Tuning the density of MnS (rock salt) through the biaxial strain in the (001) plane

In this section I look for the biaxial strain in the (001) plane that brings the density of MnS (rock salt) to 4.467 g/cm³, within 0.020 g/cm³, with calculations done in Quantum ESPRESSO at the PBE level. Only the settings -2.4, -1.2, 0, +1.2 and +2.4 % were available for the runs.

Starting at 0 %, the calculation returns 4.351 g/cm³. Physics gives a clear hint here: stretching a crystal usually lowers its density. With the value too low, the next setting to try was -1.2 %, and it produced 4.431 g/cm³.

Since the last change moved the value the right way but not far enough, I went further to -2.4 %, where the result is 4.518 g/cm³. Neither -2.4 % nor -1.2 % meets the tolerance, although the target of 4.467 g/cm³ lies between their results and the two settings are neighbours. The closest result is 4.431 g/cm³, from -1.2 %. Drawing a straight line between both results gives about -1.7 % for the target.

The following table brings together each of these runs, listed in the order they were done.

\begin{tabular}{lr}
\hline
strain (\%) & density (g/cm³) \\
\hline
0 & 4.351 \\
-1.2 & 4.431 \\
-2.4 & 4.518 \\
\hline
\end{tabular}